Target: a mean nearest-neighbour distance of 1.873 Å for ZnGeN2 (R3m), with a tolerance of 0.001 Å. We vary the biaxial strain in the (0001) plane and calculate each case with PET-MAD-S 1.6 in UPET. Any run has to use one of -1.6, -0.8, 0, +0.8 and +1.6 %. Settings in between are not available.

Starting from -1.6 %, we obtain 1.857 Å. The current value is too low, and stretching a crystal usually moves its atoms apart. So the next run uses 0 %. The result is 1.869 Å. The linear estimate from the last two runs is about +0.53 %. The nearest setting we can use is +0.8 %: 1.875 Å. 0 % and +0.8 % are neighbouring settings, and the target of 1.873 Å lies between their results. Neither result is within the tolerance, though. The closer one is +0.8 %, at 1.875 Å. A straight line between the two results reaches 1.873 Å at about +0.53 %.